This search looks for the pressure that gives SnS (rock salt) a mean nearest-neighbour distance of 2.85 Å ± 0.01 Å. The runs are made with PBEsol in VASP. The available settings are limited to 0, 1.5, 3 and 4.5 GPa.

A first calculation at 0 GPa yields 2.87 Å. So far the value is too high. It is known that pressure usually brings the atoms closer together. This points to 3 GPa as the next setting. The result is 2.83 Å.

By a straight line through the last two results, the target lies at about 1.5 GPa. The nearest setting available is 1.5 GPa. There the result is 2.85 Å. The target is met at 1.5 GPa, with 2.85 Å. That took three runs.